Screening crystals that contain tellurium by isotopically pure lattice thermal conductivity at 300 K

The isotopically pure lattice thermal conductivity at 300 K of 15 crystals that contain tellurium is not yet known. One with 10.26 W/(m K), within 0.40 W/(m K), is wanted. They are calculated one at a time with PET-OMAD-S in UPET.

Earlier calculations give the transverse speed of sound for each candidate. They are listed below.

```
candidate     structure  transverse speed of sound (km/s)
HgZnTe2            P3m1                              1.51
In2CuAsTe2        I-4m2                              1.85
NaLiTe           P4/nmm                              2.02
BeCdTeSe           Pmm2                              2.09
CdTe        zinc blende                              1.53
Zn2TeS              R3m                              2.22
GaAgTe2           I-42d                              1.70
CdHgTeSe           Pmm2                              1.36
Be4Te3Se          P-4m2                              2.90
HgCdTe2            P3m1                              1.31
CsLiTe           P4/nmm                              1.34
Cd2HgTe3           P3m1                              1.36
Ba2ZnTeO6         Fm-3m                              3.03
KLiTe            P4/nmm                              1.91
YTlTe2             R-3m                              1.71
```

In crystals that contain tellurium, transverse speed of sound and isotopically pure lattice thermal conductivity at 300 K mostly rise together, according to earlier results. So a higher transverse speed of sound points to a higher isotopically pure lattice thermal conductivity at 300 K. This guides the choice.

The first candidate is YTlTe2. Its isotopically pure lattice thermal conductivity at 300 K comes out at 1.14 W/(m K).

That is too low. The next candidate has a higher transverse speed of sound. It is NaLiTe, at 2.02 km/s, and it gives 2.14 W/(m K).

The result is below the target, so a crystal with a higher transverse speed of sound comes next. This is Zn2TeS, with 2.22 km/s. Its result is 10.19 W/(m K).

This crystal matches the target. The search ends after three runs.